Using PET-OMat-S in UPET 0.3.1, the pressure was adjusted from run to run to bring the lattice parameter a of ScBO3 (R-3c) to 4.768 Å, within 0.002 Å. The available settings are limited to 0, 1.5, 3 and 6 GPa.

The search begins at 0 GPa, which yields 4.805 Å. The current value is too high, and pressure usually shortens the lattice parameters. The search therefore continued with 1.5 GPa, which produced 4.795 Å. From a linear estimate the target should lie at roughly 5.6 GPa. The run is made at 6 GPa, the closest available setting, and returns 4.767 Å. This meets the target within the tolerance, and the search finished after three runs.